Which of 8 crystals of space group Pm-3m that contain oxygen has a shear modulus of 111.6 GPa, within 2.0 GPa? Candidates were calculated one at a time using rigid-ion Morse in LAMMPS.

Previously calculated mean nearest-neighbour distances of the candidates are listed below.

```
candidate    mean nearest-neighbour distance (Å)
Sr3MgO4                                     2.50
SrMg3O4                                     2.29
MnZn3O4                                     2.12
MgNi3O4                                     2.10
Ba3MgO4                                     2.66
Ba7CaSn8O24                                 2.22
Sr3ZnO4                                     2.50
BaMg3O4                                     2.37
```

Among crystals of space group Pm-3m that contain oxygen, earlier data showed mean nearest-neighbour distance and shear modulus mostly moving in opposite directions: a larger mean nearest-neighbour distance usually meant a lower shear modulus. Candidates were picked accordingly.

1. The first candidate was Ba7CaSn8O24, with a shear modulus of 91.0 GPa.
2. The value was below the target. MgNi3O4 followed, with a smaller mean nearest-neighbour distance of 2.10 Å, and yielded 111.8 GPa.

This crystal fulfilled the target, 111.6 GPa, and the search ended after two runs.